# Finding the pressure at which HfSnO3 (cubic perovskite) reaches a target density

The goal is a density of 8.545 g/cm³ for HfSnO3 (cubic perovskite), within 0.030 g/cm³, by adjusting the pressure. The runs below were done with PBEsol in Quantum ESPRESSO. The set of settings is fixed at 0, 3, 6 and 12 GPa, and runs outside that set are not possible.

I started at 0 GPa, which gives 8.288 g/cm³. The value so far is too low. Since pressure raises the density, the next setting to try is 3 GPa, which gives 8.423 g/cm³. Fitting a straight line to the last two runs gives roughly 5.7 GPa. Taking the nearest available setting, 6 GPa, the result is 8.552 g/cm³. This result is close enough to 8.545 g/cm³, and the search ends after three runs.